The task is to determine the pressure that brings the lattice parameter a of LaTiSO2 (P4/mmm) to 3.9858 Å, allowing a deviation of 0.0030 Å. Each run is a PBE calculation in VASP 6.6.1. Consider only 0, 2, 4, 6 and 8 GPa, since runs at any other setting are not possible here.

Start with 0 GPa. The result is 4.0020 Å. The current result is too high. It is known that pressure usually shortens the lattice parameters. The search therefore moves to 2 GPa, which gives 3.9869 Å. The value is accepted. In total, two runs were made.